The target was a volume per atom of 10.54 Å³, within 0.01 Å³, for Ti2O3 (R-3c), to be reached by choosing the strain along [1-100] under uniaxial stress. The calculations were done with PET-OMat-S in UPET. The settings open to the runs were limited to -1.5, 0, +1.5 and +3 %.

The starting point was 0 %, where the value came out as 10.59 Å³. At this point the result was too high. It is known that stretching a crystal usually gives it more volume, so the search moved to −1.5 %. This gave 10.54 Å³. That value was close enough to 10.54 Å³, and the search stopped there, having taken two runs.